Goal: a lattice parameter a of 5.554 Å, within 0.004 Å, among 9 crystals of space group I4/m that contain oxygen. Method LDA+U, program SIESTA, one crystal per run. Candidates with their known mean atomic mass:

| candidate | mean atomic mass (u) |
|---|---|
| Sr2ZrTiO6 | 41 |
| HfTiPb2O6 | 74 |
| Sr2TiSnO6 | 44 |
| ZrTiPb2O6 | 65 |
| Sr2HfSnO6 | 57 |
| Ca2TiPbO6 | 43 |
| Sr2ZrSnO6 | 48 |
| Sr2HfTiO6 | 50 |
| Sr2TiPbO6 | 53 |

Guide for the search: in earlier results for crystals of space group I4/m that contain oxygen, lattice parameter a mostly rises with mean atomic mass, a higher mean atomic mass going with a larger lattice parameter a.

1. Began with ZrTiPb2O6, which gives 5.624 Å.
2. Above target. The next candidate, Sr2HfTiO6, has a lower mean atomic mass of 50 u and returns 5.554 Å.

Accepted as the crystal looked for. Total: two runs.